Finding a crystal with a target formation energy among crystals that contain zinc

Suppose we need a crystal with a formation energy of −1.68 eV/atom, within 0.07 eV/atom, and we have 10 crystals that contain zinc to choose from. The formation energy is calculated with PBEsol in VASP 6.6.1, one candidate at a time.

Earlier calculations have already provided the mean nearest-neighbour distance for every candidate, as shown in the table below.

| candidate | structure | mean nearest-neighbour distance (Å) |
|---|---|---|
| Zn2SeS | P3m1 | 2.3640 |
| CaMgZn2Sn2Se8 | C2 | 2.5087 |
| CsKZnS2O6 | R3m | 1.8554 |
| ZnCo | CsCl type | 2.4539 |
| Zn3Ga2Hg3 | Amm2 | 2.7417 |
| NaZn4As3 | P4/mmm | 2.6199 |
| Zn4PbS5 | I4/mmm | 2.4544 |
| K2ZnC2O6 | R-3m | 1.6301 |
| Na2ZnSiO4 | C222_1 | 1.8411 |
| ZnCu5O6 | P-3m1 | 2.0944 |

For crystals that contain zinc, earlier results suggest that a larger mean nearest-neighbour distance usually goes together with a higher formation energy. This gives us a useful hint about which candidate to try next.

To get started, we calculate Na2ZnSiO4 and obtain −2.19 eV/atom.

That falls short of the target, so we move to a larger mean nearest-neighbour distance and calculate ZnCu5O6 (2.0944 Å). The result is −0.63 eV/atom.

A linear estimate from the last two results gives a mean nearest-neighbour distance of about 1.9239 Å. The closest remaining candidate is CsKZnS2O6, at 1.8554 Å. The result is −1.64 eV/atom.

This crystal therefore meets the target of −1.68 eV/atom within the tolerance, and the search stops after three runs.